The aim here is to find, among 12 crystals of four elements, one with an elastic constant C33 of 107.1 GPa to within 10.0 GPa. Each candidate is calculated in turn using MACE-MPA-0+D3(BJ) in MACE 0.3.16.

Each candidate's volume per atom has been calculated before, and the values are gathered here.

| candidate | volume per atom (Å³) |
|---|---|
| SrSc2B2O7 (R32) | 16.7 |
| CaCu2GeTe4 (I-4) | 30.0 |
| Na2InAgO2 (I4mm) | 16.7 |
| ScTiTaO6 (P4_2nm) | 11.5 |
| Y2AlGaO6 (R-3) | 10.7 |
| Li2TaPO6 (R3) | 9.5 |
| MgZn3CdO5 (R3m) | 12.9 |
| GaSbI3Cl3 (P3) | 34.6 |
| BaCaSb4O12 (P-31m) | 14.7 |
| KLaHf2O6 (P4/mmm) | 13.8 |
| MgZn3CdSe5 (R3m) | 24.6 |
| Al4SbAs2P (P3m1) | 23.4 |

Earlier results for crystals of four elements show that those with a larger volume per atom mostly have a lower elastic constant C33, which helps guide the choice here.

1. The search opens with Y2AlGaO6, and its elastic constant C33 is 322.0 GPa.
2. The last result is too high, which points to a crystal with a larger volume per atom. For Al4SbAs2P, with 23.4 Å³, we get 161.7 GPa.
3. From a linear estimate based on the last two results, the target lies at a volume per atom of about 27.7 Å³. Among those left, CaCu2GeTe4 is nearest (30.0 Å³) and gives 46.2 GPa.
4. A linear estimate from the last two results points to a volume per atom near 26.5 Å³. The nearest remaining candidate is MgZn3CdSe5, at 24.6 Å³, which yields 100.1 GPa.

That settles it: this is the crystal the search set out to find.